Calculations with PBEsol in VASP 6.6.1 were used to determine at which biaxial strain in the (0001) plane the density of SiC (R3m) comes to 3.16 g/cm³, within 0.01 g/cm³. Runs are available at -1, 0, +1 and +2 % and at no other settings, which means the setting in question can only be one of these.

A first calculation at 0 % yields 3.22 g/cm³. It is known that stretching a crystal usually lowers its density. With the current value too high, this pointed the search toward +2 %, and the run there gave 3.10 g/cm³. A straight line through the last two runs reaches the target at about +1.0 %, so the nearest available setting, +1 %, is taken next and gives 3.16 g/cm³. That is close enough to 3.16 g/cm³ to fall within the tolerance, and no further runs were needed.

The following table gathers these runs, ordered as they were performed.

| strain (%) | density (g/cm³) |
|---|---|
| 0 | 3.22 |
| 2 | 3.10 |
| 1 | 3.16 |